**Searching crystals that contain sulfur for a chosen minimum direct gap**

The task: find, among 13 crystals that contain sulfur, a crystal whose minimum direct gap comes within 0.06 eV of 1.04 eV. SIESTA computes one candidate after the other with AM05. We take the structures as relaxed with PBE and do not relax them again. The mean atomic mass of every candidate is already known, as the table below lists.

```
candidate  structure  mean atomic mass (u)
HfTi3S8        I-42m                  48.2
Zr3HfS8        I-42m                  59.1
CdZnS2          P3m1                  60.5
Pb5SeS4         Immm                 124.3
BaZrS3          Pnma                  64.9
Sr2ZnS3         Pnma                  56.1
Ga2S3             Cc                  47.1
Cd4TeSe2S         Cm                  95.9
Mg5TeSe3S       Imm2                  51.8
Cd4SeS3         P3m1                  78.1
NaNbS2      P6_3/mmc                  45.0
Pb2SeS          R-3m                 131.4
MgPbSeS         Pmm2                  85.6
```

Earlier results for crystals that contain sulfur show that those with a higher mean atomic mass mostly have a smaller minimum direct gap. This trend guides the choice of candidates.

Cd4SeS3 goes first, with a minimum direct gap of 0.88 eV. To raise the value, we try BaZrS3, with a mean atomic mass of 64.9 u, which is lower. It returns 0.93 eV. Since the value lies below the target, we choose Zr3HfS8 for its lower mean atomic mass, 59.1 u. Its result is 1.03 eV. The result meets the target of 1.04 eV, so this crystal is the answer.